Among 11 crystals that contain scandium, one with a band gap of 3.899 eV (tolerance 0.060 eV) is sought. Candidates are calculated one after the other with PBEsol in GPAW 26.7.0. Structural relaxation had been done separately, with PBE, prior to the calculations reported here.

Known values of the mean atomic mass for the candidates are collected in this table.

\begin{tabular}{lr}
\hline
candidate & mean atomic mass (u) \\
\hline
ScAlBi2O6 (Imm2) & 59 \\
RbScCuN2 (P-4m2) & 44 \\
Li2ScTaCo4 (R-3m) & 59 \\
ScAlIn4N6 (Cm) & 51 \\
ScNi5 (P6/mmm) & 56 \\
ScAlO3 (R3m) & 24 \\
Sc2SeC (R3m) & 45 \\
ScAlIn2N4 (P2/m) & 45 \\
Sc3Hf3FeTe2 (Amm2) & 109 \\
Sc3In2N5 (C2/m) & 43 \\
ScAlN2 (C2) & 25 \\
\hline
\end{tabular}

Earlier results for crystals that contain scandium show that those with a higher mean atomic mass mostly have a smaller band gap. This guides the choice of the next candidate.

For ScAlIn2N4, the first crystal calculated, the result is 0.733 eV. The result lies below the target. We therefore move to a lower mean atomic mass and calculate ScAlO3 (24 u), which yields 3.921 eV. The search is complete after two runs, with this crystal as the result.